### Maximum zone-centre phonon frequency without LO shift across crystals that contain zinc: finding a match to the target

Out of 15 crystals that contain zinc, which one has a maximum zone-centre phonon frequency without LO shift of 280.88 cm⁻¹ within 7.00 cm⁻¹? Candidates are calculated one at a time with PBE+D3(BJ) in CP2K to answer this.

The candidates and their volumes per atom, as obtained in earlier calculations, are as follows:

```
candidate         volume per atom (Å³)
ZnHgI4 (P-4m2)                  38.380
ZnHgPI (P3m1)                   27.684
Zn4TeS3 (Cm)                    21.636
ZnSe (wurtzite)                 22.871
ZnS (wurtzite)                  19.563
ZnHgSbI (P3m1)                  33.945
Ca2ZnBi2 (Ibam)                 29.509
ZnHgS2 (P6_3mc)                 22.653
LiZn2 (P6/mmm)                  14.254
ZnHgTeS (P-4m2)                 27.064
ZnPbTe2 (P-4m2)                 36.939
ZnAlCuP2 (Pmmm)                 17.408
Zn2AsBr (R3m)                   25.379
ZnAlCuSb2 (Pmmm)                21.149
ZnTe (P6_422)                   25.583
```

The choice of candidates is guided by earlier results for crystals that contain zinc, in which a larger volume per atom has mostly gone together with a lower maximum zone-centre phonon frequency without LO shift.

Starting with Ca2ZnBi2, the calculation gives 194.82 cm⁻¹.

The result is too low, so a crystal whose volume per atom is smaller comes next. That is ZnAlCuSb2 (21.149 Å³), which gives 282.58 cm⁻¹.

Since this meets the target value 280.88 cm⁻¹, the search is finished.